**Screening crystals of four elements for a target band gap**

The question is which of 12 crystals of four elements has a band gap of 0.8 eV, within 0.1 eV. I calculate the band gap with PBE in CP2K, one candidate at a time. Earlier calculations give the formation energy for each candidate, as follows.

| candidate | formation energy (eV/atom) |
|---|---|
| LuAlSi2O7 (C2/m) | -2.96 |
| YSc2InN4 (R3m) | -1.27 |
| BaSrRu2O6 (Amm2) | -1.69 |
| ZrTiGe2Se8 (Immm) | -0.50 |
| Al3GaIn2Sb6 (C2) | -0.16 |
| Sr3Ti2SnO9 (P-3m1) | -2.78 |
| RbLiTa2O6 (R3m) | -2.66 |
| Al2GaSb2As (I-4m2) | -0.24 |
| HfTiV2Si4 (Pm) | -0.59 |
| Cu6TeSCl2 (C2) | -0.11 |
| SrCaZr2O6 (P4/mmm) | -3.20 |
| CoNi2WSi8 (P2/m) | -0.13 |

Earlier results for crystals of four elements show that those with a higher formation energy mostly have a smaller band gap. This relation guides the choice among the candidates.

1. The first calculation, for RbLiTa2O6, gives a band gap of 2.8 eV.
2. Above the target, so next comes YSc2InN4, whose formation energy is higher at -1.27 eV/atom. It gives 0.8 eV.

This is the crystal I was looking for, so the search ends here.